The question is which of 12 crystals of space group P-4m2 has a lattice parameter a of 4.3239 Å, within 0.0400 Å. The lattice parameter a is calculated with r2SCAN+D3(BJ) in the unnamed code, one candidate at a time.

Below is the mean atomic mass of each candidate, which is known in advance.

```
candidate	mean atomic mass (u)
In2AsP	84
Zr2HfWO8	56
GaAlN2	31
Mg2SeS	40
Zr3HfSe8	90
Zr3WO8	49
ZrHf2WO8	63
TaAlO4	45
CdCl2	61
GaAlSb2	85
Ga2AsP	61
YTaO4	56
```

Going by earlier results for crystals of space group P-4m2, those with a higher mean atomic mass mostly have a larger lattice parameter a. This guides which one to try.

A first run on Ga2AsP yields 3.9115 Å.

The value falls short, so the choice falls on In2AsP, which has a higher mean atomic mass of 84 u. It gives 4.2277 Å.

To bring the value up, Zr3HfSe8 is next, as its mean atomic mass is higher (90 u). The result is 4.6047 Å.

Based on a straight line through the previous two results, a mean atomic mass of about 86 u should do it. That makes GaAlSb2 (85 u) the best choice left, and it gives 4.3335 Å.

This crystal matches 4.3239 Å within tolerance, which ends the search.